Calculations with PBE, run in VASP 6.6.1, are used to locate the biaxial strain in the (0001) plane at which the density of ScBO3 (R-3c) comes to 3.23 g/cm³, with a tolerance of 0.01 g/cm³. Calculations are available at 0, +1.2, +2.4 and +3.6 % and at no other settings.

We begin at 0 %, where the calculation yields 3.35 g/cm³.

It is known that stretching a crystal usually lowers its density. Given a value that is too high, the search turns to +1.2 %, where the result is 3.31 g/cm³.

A linear estimate from the last two results puts the target near +3.6 %. The closest setting that can be used is +3.6 %, where the result is 3.23 g/cm³.

With this result inside the tolerance, the search stops here, having taken three runs.

Gathered here, in the order of their execution, are all the runs described in this section.

```
strain (%)  density (g/cm³)
0                      3.35
1.2                    3.31
3.6                    3.23
```